**Comparing crystals of two elements against a target Young's modulus**

Among 12 crystals of two elements, we look for one with a Young's modulus of 66 GPa, within 5 GPa, calculating each candidate separately with PBE+D3 in CP2K 2026.2.

The mean nearest-neighbour distance of each candidate is known from earlier calculations and is listed below.

\begin{tabular}{lrr}
\hline
candidate & structure & mean nearest-neighbour distance (Å) \\
\hline
BAs & zinc blende & 2.076 \\
Ba2S3 & I4\_1md & 2.717 \\
Ge5Pb & C2/m & 2.538 \\
GaAs & zinc blende & 2.481 \\
AlAs & zinc blende & 2.469 \\
SrO & rock salt & 2.584 \\
LaAs & zinc blende & 2.940 \\
LaPb3 & Cu3Au type & 3.488 \\
SnS2 & Fd-3m & 2.610 \\
InAs & zinc blende & 2.664 \\
ZnO & P4\_2/mnm & 1.964 \\
LaBi3 & Cu3Au type & 3.536 \\
\hline
\end{tabular}

The choice here is guided by earlier results for crystals of two elements: a larger mean nearest-neighbour distance mostly comes with a lower Young's modulus. The first candidate is LaBi3, and its Young's modulus comes out as 27 GPa. Since the value is too low, we turn to LaPb3, with a smaller mean nearest-neighbour distance of 3.488 Å. The result is 54 GPa. The result lies below the target. The next candidate therefore has a smaller mean nearest-neighbour distance: Ba2S3, at 2.717 Å, which gives 38 GPa. Against expectation, Ba2S3 gives a value further from the target, so the mean nearest-neighbour distance is only part of the picture. The search continues. To bring the value up, the search moves to a smaller mean nearest-neighbour distance. With 2.584 Å, SrO is chosen, and it gives 145 GPa. Next comes InAs, whose mean nearest-neighbour distance of 2.664 Å is closest to the linear estimate of 2.682 Å. Its result is 64 GPa. This crystal meets the target within the tolerance, which ends the search after five runs.